Screening of crystals of space group P2_1/m that contain oxygen for a chosen density

The task was to identify, among 9 crystals of space group P2_1/m that contain oxygen, a crystal with a density of 6.1 g/cm³ ± 0.1 g/cm³. I calculated candidates one by one using r2SCAN in the unnamed plane-wave code. Below, each candidate is shown with its mean atomic mass, known in advance.

```
candidate  mean atomic mass (u)
Ag2CO3                       46
Y2Si2O7                      31
BeAl2O4                      18
PbTiO3                       61
Sc2Si2O7                     23
CsAsH2O4                     34
La2Si2O7                     41
InAg2AuO2                    93
TaNbO5                       51
```

Earlier results for crystals of space group P2_1/m that contain oxygen link the two properties: a higher mean atomic mass mostly means a higher density. I pick the candidate accordingly.

My first calculation was for La2Si2O7. It gave 4.5 g/cm³.

Since the value falls short of the target, I took PbTiO3, whose mean atomic mass is higher at 61 u. The result was 6.6 g/cm³.

The two latest results, joined by a straight line, point to a mean atomic mass of roughly 56 u. I chose TaNbO5, whose mean atomic mass of 51 u is closest, and got 6.0 g/cm³.

With this result inside the tolerance, I have found the crystal, after three runs.